### Search for a specified band gap among crystals of three elements

Among 13 crystals of three elements, a crystal with a band gap of 2.3 eV within 0.2 eV is sought. The band gap is obtained for one candidate after another from HSE06@PBE calculations in GPAW 26.7.0. The calculations were performed on structures that had been relaxed beforehand with PBE.

The mean atomic masses of the candidates are known beforehand and are tabulated below.

```
candidate  structure  mean atomic mass (u)
SnSiO4        C222_1                    35
NaBiO2      P6_3/mmc                    66
Na2WO4        spinel                    42
LiGaO2          Cmmm                    27
ZnPbCl6          R-3                    61
Mg3Se2S         Imm2                    44
Cd2HgTe3        Imm2                   135
Lu4Te3O3          Cm                   113
Lu2CdS4       spinel                    84
Ca2PbF6        P-3m1                    45
Ca2In2O5        Ima2                    43
Al2InAs3      Cmc2_1                    66
Mg2AsCl         R-3m                    40
```

For crystals of three elements, earlier results indicate that the band gap is mostly smaller where the mean atomic mass is higher. This trend is used to select the next candidate.

A first calculation, for Ca2PbF6, gives 6.1 eV. The result lies above the target, so Lu2CdS4 is taken next because of its higher mean atomic mass of 84 u. It gives 2.2 eV. This crystal matches the target of 2.3 eV within the tolerance. The search ends after two runs.